Let's find a crystal among 14 films that contain zirconium whose ionisation energy is 7.4 eV, within 0.1 eV. We run VASP 6.6.1 with PBEsol on one candidate at a time. Here is the band gap for each candidate, known from earlier calculations:

| candidate | crystal structure | film | band gap (eV) |
|---|---|---|---|
| Ca2ZrSnS6(010) | P2_1/c | 14.0 Å | 0.912 |
| ZrS2(001) | P2_1/c | 9.3 Å | 1.027 |
| MgZr2O5(001) | Cmcm | 15.6 Å | 3.828 |
| ZrSiO4(001) | I4_1/a | 5.2 Å | 4.192 |
| ZrSiC2(11-20) | R3m | 8.2 Å | 0.743 |
| Zr3Si3N6Cl2F4(010) | – | 7 Å, Cl at the surface | 2.740 |
| ZrTiPb2O6(010) | Amm2 | 12.0 Å | 2.359 |
| ZrSnS4(110) | Imma | 10.3 Å | 1.102 |
| ZrGeO4(010) | Cmmm | 10.0 Å | 0.690 |
| Sr2ZrHfN4(010) | C2/m | 8.3 Å | 0.375 |
| ZrGe2O6(10-11) | P-31m | 12.4 Å | 3.175 |
| Zr4As4C(100) | I4/mmm | 4.6 Å | 0.568 |
| ZrHfS4(010) | P2_1/m | 5.6 Å | 0.717 |
| ZrInAgTe3(010) | P2_1/m | 8.2 Å | 0.684 |

Earlier results for films that contain zirconium show that those with a larger band gap mostly have a higher ionisation energy, and we use this to guide the choice.

Our first choice is MgZr2O5(001), and we get 5.4 eV.

With the value below the target, ZrSiO4(001) is tried next for its larger band gap of 4.192 eV. The result is 7.4 eV.

This result is close enough to 7.4 eV, which makes it the crystal we were after.